Out of 8 crystals of space group R3m, one is sought whose electronic permittivity equals 8.5 within 0.3. The electronic permittivity is computed candidate by candidate with PBE in VASP. Earlier calculations give the minimum direct gap of each candidate. The values are listed below.

| candidate | minimum direct gap (eV) |
|---|---|
| RbBrO3 | 4.0 |
| Al4GaP5 | 2.1 |
| Al7As5P2 | 2.0 |
| KNO3 | 3.0 |
| RbIO3 | 2.8 |
| RbClO3 | 5.4 |
| YSc2GaN4 | 1.5 |
| MgSiN2 | 1.4 |

For crystals of space group R3m, the electronic permittivity has mostly decreased as the minimum direct gap increased in earlier results. The choice of the next candidate follows this pattern. RbBrO3 is calculated first. The result is 2.7. Too low a value calls for a smaller minimum direct gap. The candidate YSc2GaN4, with 1.5 eV, is calculated next and gives 10.3. A straight line through the last two results puts the target at a minimum direct gap of about 2.1 eV. Of the remaining candidates, Al4GaP5 comes nearest, with 2.1 eV. It gives 8.6. With 8.6, Al4GaP5 meets the target. The search ended after three runs.